For InP (wurtzite), we search for the biaxial strain in the (11-20) plane that brings the density to 4.686 g/cm³ within 0.008 g/cm³. Each run is a Vashishta calculation in LAMMPS 22 Jul 2025. The choice is limited to -3, -2, -1 and 0 %. Runs at other settings are not possible.

The search begins at -2 %, with a result of 4.791 g/cm³.

The result so far is too high, and stretching a crystal usually lowers its density. On that basis the search continues with 0 %, which returns 4.684 g/cm³.

This is within the tolerance, so the search ends here.